### Search among crystals of four elements for a given formation energy

Out of 12 crystals of four elements, I want one whose formation energy comes to −1.26 eV/atom within 0.09 eV/atom. The calculations use PBE in VASP, and I do them for one candidate at a time.

I collected the mean nearest-neighbour distance of the candidates from earlier calculations in the following table.

```
candidate          mean nearest-neighbour distance (Å)
Sc2AlBiO6 (R-3)                                  2.024
CaLi2GeO4 (I-42m)                                1.920
Fe2Co4SiPb (R-3m)                                2.383
CaLiAlAu (F-43m)                                 2.908
TiTaNb5N7 (I4mm)                                 2.168
YAl2BN4 (P3m1)                                   1.822
YAlSi2O7 (C2)                                    1.714
TiTa2NbO8 (Imm2)                                 2.017
TaInAg2O5 (P4mm)                                 2.113
Na3Ag3Au2Se4 (Cm)                                2.623
MgZnSnO4 (Imma)                                  2.031
TiMo2CN2 (P-6m2)                                 2.167
```

Earlier results for crystals of four elements show that those with a larger mean nearest-neighbour distance mostly have a higher formation energy. I used this to guide the choice. First run: TiTaNb5N7, giving −1.11 eV/atom. Above the target, so next comes TaInAg2O5, whose mean nearest-neighbour distance is smaller at 2.113 Å. It gives −1.30 eV/atom. That is within tolerance of the target, so this is the crystal the search was for.